### Tuning the lattice parameter a of AlCu (NiAs type) by share of Cu replaced by Au

At which share of Cu replaced by Au does the lattice parameter a of AlCu (NiAs type) reach 2.7815 Å, within 0.0040 Å? I answer this question with calculations using PBEsol in GPAW. Calculations are available only at the following settings: 0, 5.56, 12.5 and 25 %.

A first calculation at 5.56 % yields 2.7673 Å. The result falls short of the target. To learn which way to proceed, I ran a second calculation at 25 %, with the result 2.8437 Å. Because 5.56 % and 25 % give results on opposite sides of the target, I next ran at 12.5 %, which lies between them, and found 2.7835 Å. This lies within the tolerance of the target, so I end the search here, after three runs.